**MoSe2 (P6_3/mmc): minimum direct gap controlled by biaxial strain in the (11-20) plane**

We sought the biaxial strain in the (11-20) plane at which the minimum direct gap of MoSe2 (P6_3/mmc) reaches 1.796 eV within 0.008 eV, using DD-RSH-CAM calculations in the unnamed plane-wave code. Prior to these calculations, the geometries were relaxed with HSE06+D3. Calculations are available only at the following settings: -3, -1.5, 0, +1.5 and +3 %.

The first setting, -3 %, gives a value of 1.965 eV.

A value above the target at the limiting setting restricted the search to the settings on the opposite side. Accordingly, 0 % was chosen for the second run, and it gave 1.911 eV.

The last step went in the right direction but not far enough, so the next run was made further on, at +1.5 %. It gives 1.861 eV.

A straight line through the last two runs reaches the target at about +3.4 %. The nearest available setting, +3 %, gives 1.796 eV.

This agrees with the target of 1.796 eV within the tolerance, and the search ends after four runs.

The following table gathers the runs described above, arranged in the order in which they were made.

```
strain (%)  minimum direct gap (eV)
-3                            1.965
0                             1.911
1.5                           1.861
3                             1.796
```